# On the pressure at which Al3Cu2Pt (Fmm2) attains a set mean nearest-neighbour distance

At which pressure does the mean nearest-neighbour distance of Al3Cu2Pt (Fmm2) come to 2.421 Å, within 0.001 Å? Calculations with PBEsol, run in VASP, are used to answer this. Runs can be performed at the following settings only: 0, 1.5, 3 and 4.5 GPa.

First, 0 GPa is tried, giving 2.442 Å.

The value so far is too high. Since pressure usually brings the atoms closer together, 3 GPa was run next. It gave 2.428 Å.

A straight line through the two latest results meets the target at about 4.5 GPa. The setting 4.5 GPa is taken as nearest and gives 2.421 Å.

This is within the tolerance of the target, and the search ends.